Finding the biaxial strain in its plane that gives Sb2Te2S (single layer) a chosen film height

For Sb2Te2S (single layer), the film height should reach 7.52 Å, within 0.04 Å. The biaxial strain in its plane needed is found with r2SCAN in VASP. Calculations are available only at -2.4, -1.2, 0, +1.2 and +2.4 %.

A first run at +2.4 % yields 7.01 Å. Too low at the end of the range: the first run leaves only one side to search. Running +1.2 % next gives 7.16 Å.

A linear estimate from the last two runs puts the target near -1.7 %. The closest available setting is -1.2 %, which gives 7.52 Å. The search therefore ends, since the result is within the tolerance.